Calculations with B3LYP in the unnamed plane-wave code are made, candidate by candidate, to find which of 9 crystals of space group P4/mmm that contain oxygen reaches a band gap of 4.9 eV within 0.1 eV. The geometries used here were obtained from an earlier relaxation with PBE. The mean atomic mass is already known for each candidate and is listed below.

```
candidate    mean atomic mass (u)
NaCa2Ta3O10                  50.4
NaTa3Zn2O10                  53.5
SrTi2PbO6                    48.7
Ba2NaTa3O10                  62.5
NaMg2Ta3O10                  48.4
CaTi2PbO6                    43.9
SrCaHf2O6                    58.1
NaSr2Ta3O10                  56.3
BaCaHf2O6                    63.0
```

Earlier results for crystals of space group P4/mmm that contain oxygen show that those with a higher mean atomic mass mostly have a larger band gap. For crystals of space group P4/mmm that contain oxygen, this is used to guide the choice.

The first candidate is NaTa3Zn2O10, with a calculated band gap of 1.8 eV. A higher mean atomic mass is sought because the last value is too low. The candidate BaCaHf2O6 (63.0 u) is taken and gives 5.5 eV. The last two results, joined by a straight line, point to a mean atomic mass of about 61.5 u. The candidate Ba2NaTa3O10, with 62.5 u, lies closest and gives 3.9 eV. For the target of 4.9 eV, the mean atomic mass of the wanted crystal is placed between 62.5 u and 63.0 u by the results so far and the search rule. No remaining candidate was found in this range. Of the three runs made, the closest result was given by BaCaHf2O6, at 5.5 eV.